The biaxial strain in the (001) plane at which SiO2 (rutile) attains a given band gap

To determine the biaxial strain in the (001) plane at which SiO2 (rutile) attains a band gap of 5.353 eV, within 0.030 eV, a series of WC calculations was carried out in GPAW 26.7.0. Only the settings -3, -2, -1 and 0 % can be examined, as the runs are restricted to these values.

The value obtained at 0 %, the starting point, is 5.190 eV.

With the first run placed at one end of the range of settings and its result too low, the remaining candidates all lay on one side, and the following run, at -2 %, gave 5.535 eV.

According to a linear estimate from the last two runs, the target lies near -0.9 %. At -1 %, the nearest setting available, the calculation yields 5.359 eV.

This lies within the tolerance, and the search ended there.